Among 10 crystals that contain chlorine, a crystal with a Fermi velocity of 5.375 ×10⁵ m/s, within 0.200 ×10⁵ m/s, is sought. Each candidate is calculated in turn with AM05 using SIESTA.

For each candidate, the mean nearest-neighbour distance from previous calculations is given in the table below.

| candidate | structure | mean nearest-neighbour distance (Å) |
|---|---|---|
| Ni2NCl | P3m1 | 1.9090 |
| CdSnSbCl | Amm2 | 2.9357 |
| Cd2SbCl | R-3m | 2.9377 |
| Cu2NCl | P3m1 | 1.9923 |
| SnPbSbCl | Amm2 | 3.0173 |
| Mn2NCl | P3m1 | 1.9500 |
| Cd2AsCl | R-3m | 2.7939 |
| Co2NCl | P3m1 | 1.9032 |
| GeSnSbCl | Amm2 | 2.9250 |
| AuSbAsCl | R3m | 2.7534 |

Earlier results for crystals that contain chlorine show that a larger mean nearest-neighbour distance mostly comes with a higher Fermi velocity. This trend guides the choice of candidates.

First, Cu2NCl is calculated. Its Fermi velocity is 2.169 ×10⁵ m/s.

The value lies below the target, so AuSbAsCl, whose mean nearest-neighbour distance is larger at 2.7534 Å, is calculated next. It gives 4.953 ×10⁵ m/s.

Drawing a straight line through the two latest results gives a mean nearest-neighbour distance of roughly 2.8688 Å. Among the candidates left, GeSnSbCl (2.9250 Å) is closest and gives 6.306 ×10⁵ m/s.

From a straight line through the last two results, the target corresponds to a mean nearest-neighbour distance of about 2.8069 Å. The nearest candidate left is Cd2AsCl, with 2.7939 Å. It gives 5.984 ×10⁵ m/s.

The search ends without a match. From the results so far and the rule that guided the search, the wanted crystal should have a mean nearest-neighbour distance between 2.7534 Å and 2.7939 Å, but none of the untried candidates lies in that interval. The closest result was that of AuSbAsCl, at 4.953 ×10⁵ m/s.